Among 8 crystals that contain nitrogen, we search for a refractive index of 2.218, with a tolerance of 0.020. The refractive index is calculated for one candidate after another, with AM05 in VASP. The relaxation of the structures was done beforehand, with PBEsol.

The table below lists the band gap of each candidate. These values come from earlier calculations.

\begin{tabular}{lrr}
\hline
candidate & structure & band gap (eV) \\
\hline
Mg3SiGe2P3N3 & P31m & 1.47 \\
B2AsN & Cm & 1.85 \\
Al2GaN3 & P6\_3mc & 3.24 \\
Al2BN3 & P6\_3mc & 4.26 \\
BN & wurtzite & 4.96 \\
Al2InN3 & P6\_3mc & 1.33 \\
MgGePN & P3m1 & 1.37 \\
ScAl2N3 & P6\_3mc & 3.20 \\
\hline
\end{tabular}

For crystals that contain nitrogen, earlier results show that the band gap and the refractive index mostly move in opposite ways. So a larger band gap points to a lower refractive index. I chose candidates with this in mind. The first candidate is MgGePN. Its refractive index comes out as 2.808. This is too high. So we pick a crystal with a larger band gap: Al2BN3, with 4.26 eV. It gives 2.190. Since the result is too low, we look for a smaller band gap. Al2GaN3 has 3.24 eV. Its result is 2.213. This result is within the tolerance, so the search is over. This is the crystal we wanted.